# Search among films with (11-20) faces that contain carbon for a given work function

The search is for a crystal among 14 films with (11-20) faces that contain carbon whose work function is 3.699 eV within 0.050 eV. Calculations with PBE in GPAW are done for one candidate at a time. Earlier calculations provide mean nearest-neighbour distance for all candidates, as summarised below.

\begin{tabular}{lrrr}
\hline
candidate & crystal structure & film & mean nearest-neighbour distance (Å) \\
\hline
SiC2(11-20) & P3m1 & 7.4 Å & 1.6712 \\
WSiC2(11-20) & R3m & 4.7 Å & 1.8792 \\
SiGe2C(11-20) & P3m1 & 9.0 Å & 2.0926 \\
SiGeC(11-20) & P3m1 & 8.3 Å & 1.9395 \\
NbVC(11-20) & P3m1 & 4.5 Å & 2.0236 \\
Si3SnC4(11-20) & P3m1 & 4.8 Å & 1.8626 \\
TaSiC2(11-20) & R3m & 9.6 Å & 1.9191 \\
SiGePbC(11-20) & R3m & 5.8 Å & 2.0910 \\
ScTaC2(11-20) & R-3m & 6.4 Å & 2.1046 \\
TiNbC(11-20) & P3m1 & 4.6 Å & 2.0488 \\
Y2C(11-20) & R-3m & 9.0 Å & 2.3415 \\
Ge3C(11-20) & P6\_3mc & 5.5 Å & 2.1090 \\
TaVC2(11-20) & R-3m & 7.7 Å & 2.0651 \\
HfNbC2(11-20) & R-3m & 4.8 Å & 2.1976 \\
\hline
\end{tabular}

Earlier results for films with (11-20) faces that contain carbon indicate that those with a larger mean nearest-neighbour distance mostly have a smaller work function, and the choice was guided by this.

SiC2(11-20) was calculated first and gives 4.836 eV.

This is too high, so a crystal with a larger mean nearest-neighbour distance is taken next: SiGeC(11-20), with a mean nearest-neighbour distance of 1.9395 Å. It gives 4.577 eV.

Too high a value is obtained, so the search moves to a larger mean nearest-neighbour distance. HfNbC2(11-20), at 2.1976 Å, gives 3.756 eV.

To bring the result down, Y2C(11-20) was tried, having a larger mean nearest-neighbour distance of 2.3415 Å. It gives 2.751 eV.

The search is concluded without a match. Based on the results so far and the selection rule used, the sought crystal should have a mean nearest-neighbour distance between 2.1976 Å and 2.3415 Å, but none of the untried candidates falls in that range. The closest result, 3.756 eV, was obtained for HfNbC2(11-20).